This search covers 11 films with (010) faces that contain silicon. The target is a density of states near the Fermi level of 0.51 states/eV per atom, within 0.01 states/eV per atom. We run PBE in GPAW for one candidate at a time. We already know the mean nearest-neighbour distance of every candidate from earlier calculations:

| candidate | crystal structure | film | mean nearest-neighbour distance (Å) |
|---|---|---|---|
| Ti2GaSi(010) | Pmc2_1 | 10.2 Å | 2.558 |
| SiGeC(010) | C2/m | 5.1 Å | 1.772 |
| Ti2TaSi3(010) | – | 13 Å, Ta at the surface | 2.634 |
| HfTiSi2(010) | P2_1/m | 5.6 Å | 2.503 |
| VWSi2Ge2(010) | Cmmm | 12.0 Å | 2.578 |
| TiSi(010) | Pnma | 7.3 Å | 2.459 |
| HfTiSiC(010) | Pmc2_1 | 9.6 Å | 2.245 |
| Pt4SiGe(010) | C2/m | 4.0 Å | 2.419 |
| Si2C(010) | C222_1 | 3.7 Å | 1.844 |
| Zr3Pt2Si5(010) | – | 10 Å, Pt at the surface | 2.529 |
| PdPtSiGe(010) | Pmc2_1 | 18.5 Å | 2.446 |

We use a trend from earlier results. In films with (010) faces that contain silicon, a larger mean nearest-neighbour distance usually comes with a higher density of states near the Fermi level.

Candidate 1 is SiGeC(010). We get a density of states near the Fermi level of 0.42 states/eV per atom. The value is below the target. So the next crystal should have a larger mean nearest-neighbour distance. Si2C(010) has 1.844 Å, and it gives 0.42 states/eV per atom. This falls short. We try HfTiSiC(010), with a larger mean nearest-neighbour distance of 2.245 Å. It gives 0.49 states/eV per atom. A straight line through the last two results puts the target at a mean nearest-neighbour distance of about 2.360 Å. Of the crystals left, Pt4SiGe(010) comes nearest, with 2.419 Å. It gives 0.50 states/eV per atom. So this crystal is the one we wanted. We stop.